Crystals of space group Cm: looking for a suitable volume per atom

Here is the search for a volume per atom of 27.8 Å³, within 0.7 Å³, among 10 crystals of space group Cm. The volume per atom was calculated for one candidate at a time, with LDA in CP2K 2026.2. We already have the mean atomic mass for all of them, as listed here.

| candidate | mean atomic mass (u) |
|---|---|
| BiSbTeSe2 | 123 |
| Al5BP6 | 28 |
| SiGeSnC3 | 43 |
| Mg3Zn2CdO6 | 34 |
| GaIn3Bi2Sb2 | 134 |
| BiSb3Te5Se | 129 |
| SiPbO3 | 57 |
| Co3Ni3Sn4Te3S | 89 |
| AlGaIn2S6 | 52 |
| Al5InSb4As2 | 74 |

Within crystals of space group Cm, earlier results point to a larger volume per atom for those with a higher mean atomic mass in most cases, so I used that as a guide.

1. For SiGeSnC3, the first candidate, the volume per atom came out as 12.2 Å³.
2. Since the result is below the target, I picked BiSbTeSe2, whose mean atomic mass is higher, at 123 u. It came out at 28.3 Å³.

This crystal fits the target, so no further candidates needed checking.